Among 10 crystals that contain mercury, we look for a formation energy of −0.2314 eV/atom, within 0.0300 eV/atom. Calculations with LDA in Quantum ESPRESSO test the candidates one after another. We already have the mean atomic mass for all candidates:

| candidate | structure | mean atomic mass (u) |
|---|---|---|
| CoHgPd2O4 | C2/m | 67 |
| Hg8Te4SeS3 | P3m1 | 143 |
| ZnCd2Hg3Te6 | Cm | 138 |
| Mg2ZnHg3Te6 | Cm | 123 |
| Cd4HgRh2Si | R3m | 111 |
| HgSb3 | Cu3Au type | 141 |
| CaZnHgTe3 | P3m1 | 115 |
| Mg3BeHg3Te7 | R3m | 113 |
| CdHgAsI | R3m | 129 |
| CsHgAs3O6 | R3 | 59 |

Among crystals that contain mercury, a higher mean atomic mass mostly goes with a higher formation energy. Earlier results show this. We use it to pick the next candidate.

For Mg3BeHg3Te7, the first candidate, the calculation gives −0.4058 eV/atom. That is too low. So a crystal with a higher mean atomic mass comes next: CdHgAsI, whose mean atomic mass is 129 u. It gives −0.2396 eV/atom. Close enough. This is the crystal with a result near −0.2314 eV/atom, and no more candidates are needed.